Which of 9 point defects in crystals that contain selenium has a change in volume per atom of 0.299 %, within 0.050 %? I calculated the change in volume per atom with HSE06 in the unnamed plane-wave code, one candidate at a time.

The table below lists the distance to the site's neighbours for every candidate, taken from earlier calculations.

| candidate | crystal structure | defect | mean distance to neighbours (Å) |
|---|---|---|---|
| MgSe | zinc blende | Ge-doped, cell of 54 atoms | 2.71 |
| BiSeO | I4/mmm | P-doped, cell of 30 atoms | 2.20 |
| Zn5Be2Se3S4 | R3m | I-doped, cell of 42 atoms | 2.78 |
| Cu2GeSe2S | Imm2 | Ga-doped, cell of 30 atoms | 2.39 |
| Al4SeC2S | I-4 | Cl-doped, cell of 64 atoms | 2.56 |
| CdSe | rock salt | Zn-doped, cell of 32 atoms | 2.82 |
| Ti5Se4 | I4/m | S-doped, cell of 27 atoms | 2.49 |
| InCuSe2 | I-42d | Tl-doped, cell of 32 atoms | 2.67 |
| MgMnCr4Se8 | F-43m | Ti-doped, cell of 28 atoms | 2.61 |

Earlier results for point defects in crystals that contain selenium show that those with a larger distance to the site's neighbours mostly have a larger change in volume per atom, and I used this to guide my choice. I began with S-doped Ti5Se4 and got -0.781 %. Since the value is too low, I chose I-doped Zn5Be2Se3S4, with a distance to the site's neighbours of 2.78 Å, which is larger. The result is 1.313 %. The linear estimate from the last two results is a distance to the site's neighbours of about 2.64 Å. Tl-doped InCuSe2, with 2.67 Å, is nearest among those left and gives 0.297 %. With this, the search is over: this crystal is the one I was after.